Screening crystals of two elements for a target value of the bulk modulus

Among 13 crystals of two elements, one is sought whose bulk modulus equals 151 GPa within 10 GPa. The candidates are calculated one after the other with LDA in the unnamed plane-wave code. The volume per atom of each candidate is known from earlier calculations and is listed below.

| candidate | structure | volume per atom (Å³) |
|---|---|---|
| GaSb | Immm | 22.12 |
| YAu | CsCl type | 21.70 |
| InSe | P-6m2 | 27.80 |
| CoSn2 | I4/mcm | 17.29 |
| Zr2Ir | I4/mcm | 19.19 |
| GaP | R-3m | 19.64 |
| TaC | rock salt | 10.74 |
| CoSn | P6/mmm | 15.93 |
| Mo2C | P-3m1 | 12.07 |
| Nb2O5 | C2/m | 13.56 |
| RuB2 | Pmmn | 8.68 |
| NiO2 | R-3m | 10.35 |
| NiSi2 | fluorite | 12.80 |

Among crystals of two elements, the bulk modulus has in earlier results mostly fallen as the volume per atom rises, and the search is guided accordingly.

The first crystal calculated is GaSb, with a result of 66 GPa. Since the value is too low, a candidate with a smaller volume per atom is chosen, namely CoSn2 (17.29 Å³). The calculation gives 128 GPa. A straight line through the last two results puts the target at a volume per atom of about 15.50 Å³. Of the crystals left, CoSn comes nearest, with 15.93 Å³. It gives 158 GPa. The result matches the target of 151 GPa within the tolerance, so this crystal is the one looked for, found after three runs.